The question is at which strain along [001] under uniaxial stress the transverse strain of MgCrO4 (Cmcm) reaches -0.315 %, within 0.030 %. Calculations with PET-OMAD-S in UPET 0.3.1 answer it. The set of accessible settings is limited to -2, -1, +1 and +2 %.

The search starts at -1 %. The result is 0.175 %.

The current value is too high. It is known that a crystal that is stretched in one direction usually shrinks across it. The next setting is chosen on that basis. The run uses +1 %. It gives -0.173 %.

The last two results define a straight line. It meets the target near +1.8 %. The next run is at +2 %, the nearest available setting, and gives -0.333 %.

The condition is fulfilled. No further runs are needed.

Every run described above appears in the next table. The order matches the order of the calculations.

```
strain (%)  transverse strain (%)
-1                          0.175
1                          -0.173
2                          -0.333
```